**Finding the share of In replaced by Ga that gives InSb (zinc blende) its target mean nearest-neighbour distance**

The question for InSb (zinc blende) is at which share of In replaced by Ga its mean nearest-neighbour distance reaches 2.84 Å, within 0.01 Å. We answer it with r2SCAN calculations in the unnamed plane-wave code. For this study, runs are limited to 0, 37.5, 62.5, 87.5 and 100 %, with nothing in between.

Starting point: 87.5 %, which gives 2.67 Å. Since the result is too low and a single run gives no direction, we add a run at 62.5 %, which gives 2.70 Å. We are heading the right way, just not far enough yet. At 37.5 % the result is 2.73 Å. Right direction, not enough distance. The next run is further on, at 0 %, and gives 2.84 Å. That is inside the tolerance, so the search stops here after four runs.